For ZrPbS3 (Pnma), the band gap depends on the biaxial strain in the (010) plane. Using PBE in Quantum ESPRESSO, we search for the biaxial strain in the (010) plane that gives 1.293 eV, within 0.007 eV. Consider only -3.6, -2.4, -1.2 and 0 %, since runs at any other setting are not possible here.

A first calculation at 0 % gives 1.334 eV.

The first value is too high, and it was obtained at an end of the range. Only one direction is left. Setting −1.2 % gives 1.296 eV. The tolerance is satisfied, and the search is complete.